Finding the strain along a shortest lattice vector under uniaxial stress that gives GeSnSe2S2 (single layer) the wanted ionisation energy

The question for GeSnSe2S2 (single layer) is at which strain along a shortest lattice vector under uniaxial stress its ionisation energy reaches 6.447 eV, within 0.020 eV. I am answering it with r2SCAN calculations in GPAW 26.7.0. I have set up calculations at -2.4, -1.2, 0, +1.2 and +2.4 % only. Settings between these values are not possible.

At 0 % I get 6.250 eV. The value is below the target, and with a single point I cannot tell which way to move. I tried -1.2 % next and got 6.139 eV.

Drawing a straight line through the last two results, I estimate the target at roughly +2.1 %. I ran the closest available setting, +2.4 %, and got 6.446 eV. That is close enough to the target of 6.447 eV, and the search ends here.